**Tuning the mean nearest-neighbour distance of AlN (wurtzite) by thickness of a film with (11-20) faces**

The aim of this series is to determine at which thickness of a film with (11-20) faces the mean nearest-neighbour distance of AlN (wurtzite) reaches 1.836 Å, within 0.002 Å. Calculations with PBE in GPAW are used to answer this. It should be noted that results can be obtained only at 6.3, 7.8, 9.4 and 11 Å.

The initial run was made at 7.8 Å and produced 1.853 Å.

The value exceeds the target, but from one run it cannot be told which way to go. A second calculation at 6.3 Å was carried out for this reason and yielded 1.835 Å. This lies within the tolerance of the target, and the search is concluded after two runs.